This search looks for the share of P replaced by N that gives GaP (zinc blende) a volume per atom of 17.33 Å³ ± 0.40 Å³. The runs are made with LDA in SIESTA. The available settings are limited to 0, 25, 50, 75 and 100 %.

The first run is at 50 % and gives 15.19 Å³. This is below the target. To learn which way to go, a second run is made at 0 %. It gives 19.87 Å³. Joined by a straight line, the last two runs reach the target at about 27 %. So the next run is at 25 %, the nearest setting available. It gives 17.42 Å³. This is within the tolerance of the target. The search ends with three runs in total.